Which of the crystals that contain titanium reaches the wanted formation energy

We searched 13 crystals that contain titanium for one with a formation energy of -0.473 eV/atom, to within 0.090 eV/atom. Candidates were calculated one after the other with PBE+D3(BJ) in VASP 6.6.1. The table below gives the mean nearest-neighbour distance for each candidate, as obtained in earlier calculations.

```
candidate	mean nearest-neighbour distance (Å)
Ti2Br3Cl3 (Pm)	2.458
TiSn2Te3Se3 (P3m1)	2.758
HfTiF8 (P2)	1.880
ZrTiI8 (P2)	2.716
TiMoS4 (P-3m1)	2.408
TiSnS4 (P3m1)	2.497
TiHgBi2O6 (P4mm)	2.006
TiSn3Se5S3 (P3m1)	2.617
Ti2VSe4S2 (C2/m)	2.431
ZrTi2SnS8 (C2/m)	2.489
Ti2Se3S (Cm)	2.471
TiPd2Te4Se2 (P3m1)	2.652
MgTiO3 (P4mm)	1.881
```

Among crystals that contain titanium, a larger mean nearest-neighbour distance mostly goes with a higher formation energy, according to earlier results. This guides which candidate to try next.

The first candidate is TiMoS4, whose formation energy comes out as -1.120 eV/atom. This is too low, so the next candidate should have a larger mean nearest-neighbour distance. We chose TiSn3Se5S3, with a mean nearest-neighbour distance of 2.617 Å, which gives -0.592 eV/atom. A linear estimate from the last two results places the target near a mean nearest-neighbour distance of 2.664 Å. The closest remaining candidate is TiPd2Te4Se2, at 2.652 Å, which gives -0.421 eV/atom. With this result, the crystal is identified after three runs.